Target: a lattice parameter a of 3.1635 Å for HfTaMoC3 (P-3m1), within 0.0030 Å. The setting to vary is the pressure. All runs use r2SCAN in VASP 6.6.1. Settings are fixed in advance. They are 0, 5, 10, 15 and 20 GPa, and runs are possible at these only.

At 20 GPa, the first calculation gives 3.1173 Å.

So far the result is too low. Since pressure usually shortens the lattice parameters, the search moves to 10 GPa. That run gives 3.1460 Å.

The last two runs suggest, on a straight line, a setting of about 3.9 GPa. The nearest available one is 5 GPa. At 5 GPa, the value is 3.1617 Å.

This lies within the tolerance. The search took three runs.